This search looks among 9 crystals of space group Pm-3m for one whose linear thermal expansion coefficient at 300 K equals 46.1 ×10⁻⁶/K, within 0.4 ×10⁻⁶/K. Candidates are calculated one after the other with PBEsol in VASP 6.6.1. Previous calculations have determined the bulk modulus of each candidate. These values are collected in the table below.

\begin{tabular}{lr}
\hline
candidate & bulk modulus (GPa) \\
\hline
LaPb3S4 & 62.11 \\
Li4BrCl3 & 33.45 \\
La4PS3 & 87.98 \\
Ti4CN3 & 294.69 \\
TiNb3H8 & 181.11 \\
SrCa3O4 & 108.73 \\
BaSr3Te4 & 34.61 \\
La4Sb3P & 61.58 \\
Lu3PbC & 91.46 \\
\hline
\end{tabular}

Among crystals of space group Pm-3m, a higher bulk modulus has mostly gone with a smaller linear thermal expansion coefficient at 300 K in earlier results. This trend guides the choice of candidates.

1. The first candidate is La4Sb3P, with a calculated linear thermal expansion coefficient at 300 K of 11.9 ×10⁻⁶/K.
2. Since the value is too low, a candidate with a lower bulk modulus is chosen next. This is Li4BrCl3, whose bulk modulus is 33.45 GPa, and its result is 45.9 ×10⁻⁶/K.

The search is complete after two runs, because this crystal matches the target within the tolerance.